**Na (bcc): steering its Fermi velocity with the pressure**

We look for the pressure that gives Na (bcc) a Fermi velocity of 11.53 ×10⁵ m/s, within 0.05 ×10⁵ m/s, using PBE calculations in PySCF 2.15.1. The structures themselves come from an earlier relaxation with PBEsol. The available runs cover 0, 2, 4, 6 and 8 GPa and nothing in between.

Starting from 0 GPa, the calculation gives 10.62 ×10⁵ m/s.

The search began at one boundary of the settings, where the value proved too low. Moving to the only side left, it tries 4 GPa and finds 11.23 ×10⁵ m/s.

Treating the change between the last two runs as linear, we expect the target near 6.0 GPa. The run at 6 GPa, the nearest available, gives 11.40 ×10⁵ m/s.

A straight line through the last two runs reaches the target at about 7.5 GPa. The nearest available setting is 8 GPa, which gives 11.55 ×10⁵ m/s.

At 8 GPa, with 11.55 ×10⁵ m/s, the target of 11.53 ×10⁵ m/s is met. The search took four runs.